One candidate at a time, PBEsol calculations in the unnamed plane-wave code are used to find which of 13 crystals that contain lutetium reaches a Debye temperature of 199 K, to within 10 K. The mean nearest-neighbour distance of each candidate, taken from earlier calculations, is listed below.

| candidate | structure | mean nearest-neighbour distance (Å) |
|---|---|---|
| LuTaO4 | P2_1 | 2.03 |
| LuTaN2 | P6_3/mmc | 2.23 |
| Lu2Sn2O7 | Fd-3m | 2.10 |
| LuSc2AlO6 | P-6m2 | 2.00 |
| LuYO3 | C2/m | 2.22 |
| Na2LiLu3Rh3Sb3 | Imm2 | 2.83 |
| LuNbO4 | P2/c | 1.96 |
| LuPt4P2 | P4_2/mnm | 2.41 |
| Lu2AlGaB8 | Amm2 | 1.95 |
| Lu3Si5N9O | Pbcm | 1.81 |
| LuAu | CsCl type | 3.01 |
| Lu2O3 | P-4m2 | 2.21 |
| LuY3O6 | Cm | 2.23 |

Earlier results for crystals that contain lutetium show that those with a larger mean nearest-neighbour distance mostly have a lower Debye temperature. This trend, which holds for crystals that contain lutetium, was used to guide the choice. LuYO3 is calculated first: 357 K. Since the result is too high, Na2LiLu3Rh3Sb3 follows, its mean nearest-neighbour distance being larger at 2.83 Å. It gives 289 K. Too high. Next is LuAu, whose mean nearest-neighbour distance is larger (3.01 Å). Result: 204 K. This crystal is the one sought, and the search ends here.